Among 10 crystals of three elements, we want the one that reaches a mean nearest-neighbour distance of 2.49 Å, within 0.02 Å. We compute the mean nearest-neighbour distance with vdW-DF-cx in SIESTA 5.4.2, one crystal after another.

For each candidate, the mean atomic mass is already known. Here it is:

| candidate | mean atomic mass (u) |
|---|---|
| Sn4Te5S3 (Pm) | 100.75 |
| MgIr2Ge (Heusler) | 120.34 |
| GaIn3O6 (R3) | 51.02 |
| Al2SbAs (P-4m2) | 62.66 |
| SiPbAs2 (I-42d) | 96.28 |
| ZrTaS4 (P2/m) | 66.74 |
| Zn6Te5Se (P3m1) | 92.44 |
| ScVI6 (P-31m) | 107.16 |
| Hg2PI (R3m) | 139.76 |
| ZrHfO4 (R-3m) | 55.62 |

Among crystals of three elements, a higher mean atomic mass mostly goes with a larger mean nearest-neighbour distance, judging by earlier results. That guides our choice here.

The first candidate is SiPbAs2, which gives 2.55 Å. That is too high, so we pick a crystal with a lower mean atomic mass: Zn6Te5Se, at 92.44 u, which gives 2.59 Å. For Zn6Te5Se, the value drifts away from the target, which tells us mean atomic mass is not the only thing that counts. We carry on with the search. Since we're above the target, we try ZrTaS4, with its lower mean atomic mass of 66.74 u. It gives 2.49 Å. Here we find it: this is the crystal we are after.